We search for the share of Se replaced by Te that brings the lattice parameter c of GaInSeS (P-6m2) to 16.05 Å within 0.02 Å, using PET-OMat-S+D3(BJ) in UPET. Runs are available at 0, 16.7, 50, 83.3 and 100 % and at no other setting.

Our first run uses 83.3 % and returns 16.48 Å. This is too high, and one run does not show which way to go, so we try 100 % next. It gives 16.49 Å. Since the result moves away from the target, we turn to the other side and run at 50 %, which gives 16.39 Å. Since the last step goes the right way but stops short, we move on to 0 % and get 16.06 Å. The value is close enough to the target, so the search concludes after four runs.